This entry seeks a crystal with a longitudinal speed of sound of 6.478 km/s, within 0.100 km/s, among 11 crystals that contain oxygen. Each candidate is calculated in turn with PBEsol, using VASP 6.6.1. The volume per atom of each candidate is known from earlier calculations and is listed below.

```
candidate          volume per atom (Å³)
HfGeO4 (P-42_1m)                  10.88
KGaO2 (R-3m)                      12.10
Sr2ZnTeO6 (Fm-3m)                 12.56
LiCo2AgO4 (C2/m)                   9.34
Sr2AgAuO4 (C2/m)                  15.38
PbO (rock salt)                   17.09
SiGeSn2O8 (Pmmm)                  10.51
Sr2HfTiO6 (Amm2)                  12.94
La4SeSO4 (C2/m)                   19.66
Bi2SeO2 (I4/mmm)                  18.23
Na4SiGeO6 (Cm)                    13.42
```

For crystals that contain oxygen, earlier calculations indicate that the longitudinal speed of sound is mostly lower where the volume per atom is larger. The selection of candidates follows this trend. The first candidate is PbO, with a longitudinal speed of sound of 3.797 km/s. With the result below the target, SiGeSn2O8 follows, having a volume per atom of 10.51 Å³, which is smaller. Its result is 7.623 km/s. A straight line through the last two results puts the target at a volume per atom of about 12.48 Å³. Of the candidates left, Sr2ZnTeO6 comes nearest (12.56 Å³), and it gives 6.202 km/s. From the last two results, a linear estimate suggests a volume per atom of about 12.16 Å³. The remaining candidate nearest to this is KGaO2 (12.10 Å³), giving 6.461 km/s. This crystal meets the target within the tolerance and is the one sought, found after four runs.